### Selecting from crystals of space group R-3m by maximum zone-centre phonon frequency without LO shift

Among 14 crystals of space group R-3m, which one has a maximum zone-centre phonon frequency without LO shift of 2204.0 cm⁻¹ (within 20.0 cm⁻¹)? We compute candidates singly with PET-MAD-S 1.6 in UPET 0.3.1. The mean atomic mass is known beforehand for every candidate, as the table shows.

\begin{tabular}{lr}
\hline
candidate & mean atomic mass (u) \\
\hline
Sc2Nb2CN3 & 41 \\
CaGa2Sb2 & 85 \\
SrMgSe2 & 67 \\
ScGaN2 & 36 \\
Na6AlGaF12 & 23 \\
NaN3 & 16 \\
Mo3N2 & 63 \\
Na4AsF & 31 \\
AlCuTe2 & 86 \\
Ta2Nb3C5 & 70 \\
Al4CuPt & 61 \\
ZnPbSe2 & 108 \\
Nb2CN & 53 \\
Ta2GeC & 112 \\
\hline
\end{tabular}

Among crystals of space group R-3m, a higher mean atomic mass mostly goes with a lower maximum zone-centre phonon frequency without LO shift, according to earlier results. This guides our choice of candidates.

A first calculation for AlCuTe2 yields 267.2 cm⁻¹.

Too low, so we turn to a lower mean atomic mass and pick NaN3 (16 u). The result is 2199.5 cm⁻¹.

This meets the target 2204.0 cm⁻¹, so this crystal is the one we look for. The search ends after two runs.